Among 16 crystals of four elements, I searched for one whose mean nearest-neighbour distance is 2.79 Å to within 0.04 Å. Each candidate was calculated separately with PBEsol in the unnamed code. Below, each candidate is shown with its mean atomic mass, known in advance.

```
candidate,mean atomic mass (u)
MgCdSn2P4 (I-4),62.3
ZnCu2GeSe4 (I-4),72.6
Hf2WSiO8 (I-4m2),58.1
AlGa3In2N6 (P3m1),45.8
Zr2Nb2ReW (C2/m),123.1
K5NaMnCl8 (Immm),37.1
Al2GaInN4 (P3m1),36.8
Zn4SiGe3O12 (R3),35.0
AlInC3N6 (R3c),23.8
YMn2GeC (Cmcm),56.7
ScAlB2N4 (P3m1),18.7
LiNbNCl (P-6m2),37.3
V4InAuSe8 (F-43m),82.0
ZrHfSiB (P4/mmm),77.2
Y3Sc2GaN6 (C2/m),42.5
SiGe2SnO8 (P1),35.0
```

I guide the choice by a trend seen in earlier results for crystals of four elements: those with a higher mean atomic mass mostly have a larger mean nearest-neighbour distance.

I started with LiNbNCl and obtained 2.23 Å. The result is below the target. Next came ZnCu2GeSe4, with a higher mean atomic mass of 72.6 u, which gave 2.39 Å. Since the value falls short of the target, I took ZrHfSiB, whose mean atomic mass is higher at 77.2 u. The result was 2.54 Å. To bring the value up, I picked V4InAuSe8, with a higher mean atomic mass (82.0 u), and got 2.52 Å. The result for V4InAuSe8 moved away from the target, against the rule of thumb, so mean atomic mass alone does not settle the matter. I continued the search. Since the value falls short of the target, I took Zr2Nb2ReW, whose mean atomic mass is higher at 123.1 u. The result was 2.82 Å. That matches the target of 2.79 Å within the tolerance, so this is the crystal I was after.